Our task is to find, among 10 crystals that contain selenium, a crystal whose effective electron mass is 0.15 mₑ, within 0.02 mₑ. Each candidate is calculated in turn with r2SCAN+D3(BJ), using VASP 6.6.1.

Earlier calculations give the following values of minimum direct gap for the candidates.

```
candidate          minimum direct gap (eV)
In2TeSe (P6_3mc)                       0.6
P8Se11S (P1)                           2.1
P2Te2Se (R-3m)                         0.5
ZrHf2SeS5 (P3m1)                       1.4
Sn3Se4S2 (P3m1)                        1.3
MgCd5Se3S3 (P3m1)                      1.4
W4Se7S (Cm)                            1.6
In8Se5S3 (P3m1)                        1.0
BiSeI (Pnma)                           1.9
WTeSe (P6_3mc)                         1.4
```

For crystals that contain selenium, earlier results suggest that minimum direct gap and effective electron mass mostly rise together. A candidate with a larger minimum direct gap is therefore likely to have a larger effective electron mass, and we choose accordingly. We begin with W4Se7S, for which the calculation gives 0.54 mₑ. Too high, then, and so the next candidate should have a smaller minimum direct gap. We take In8Se5S3 (1.0 eV) and find 0.15 mₑ. That is close enough to the target of 0.15 mₑ, so this crystal is our answer.